Problem: which of 10 elemental crystals has an elastic constant C11 of 1113.3 GPa, within 10.0 GPa? We calculate the elastic constant C11 one candidate at a time, with LDA in GPAW.

For each candidate, the volume per atom is known from earlier work. We list them here.

```json
[
  {"candidate": "Hf", "structure": "P6/mmm", "volume per atom (Å³)": 20.674},
  {"candidate": "In", "structure": "fcc", "volume per atom (Å³)": 24.351},
  {"candidate": "Al", "structure": "P6_3/mmc", "volume per atom (Å³)": 15.913},
  {"candidate": "Rh", "structure": "fcc", "volume per atom (Å³)": 13.286},
  {"candidate": "C", "structure": "diamond", "volume per atom (Å³)": 5.509},
  {"candidate": "Au", "structure": "fcc", "volume per atom (Å³)": 16.874},
  {"candidate": "Mn", "structure": "fcc", "volume per atom (Å³)": 10.102},
  {"candidate": "Zr", "structure": "P6/mmm", "volume per atom (Å³)": 21.427},
  {"candidate": "Ag", "structure": "bcc", "volume per atom (Å³)": 16.082},
  {"candidate": "Pd", "structure": "fcc", "volume per atom (Å³)": 14.151}
]
```

For elemental crystals, earlier results link the volume per atom to the elastic constant C11. A larger volume per atom mostly comes with a lower elastic constant C11. The search follows this trend.

A first calculation for Rh yields an elastic constant C11 of 496.8 GPa.

The last result lies below the target. We pick C, since its volume per atom of 5.509 Å³ is smaller. Its result is 1107.2 GPa.

The result agrees with the target 1113.3 GPa within the tolerance. The search ends with this crystal after two runs.